On the biaxial strain in the (0001) plane at which MgCdTe2 (P3m1) attains a set strain normal to the plane

The search concerns MgCdTe2 (P3m1): which biaxial strain in the (0001) plane gives a strain normal to the plane of -0.610 %, within 0.100 %? It is carried out with PET-MAD-S 1.6 in UPET 0.3.1. Only the settings -1.5, -0.75, +0.75 and +1.5 % can be used for runs.

The search begins at +1.5 %, which gives -1.168 %.

The value so far is too low. Since a crystal that is stretched in a plane usually gets thinner across it, -0.75 % was run next. It gave 0.615 %.

The last two runs, joined by a straight line, point to about +0.80 %. At +0.75 %, the nearest available, -0.584 % is obtained.

This is close enough to the target. The search was completed in three runs.

The table below lists the runs described above, in the sequence in which they were performed.

| strain (%) | normal strain (%) |
|---|---|
| 1.5 | -1.168 |
| -0.75 | 0.615 |
| 0.75 | -0.584 |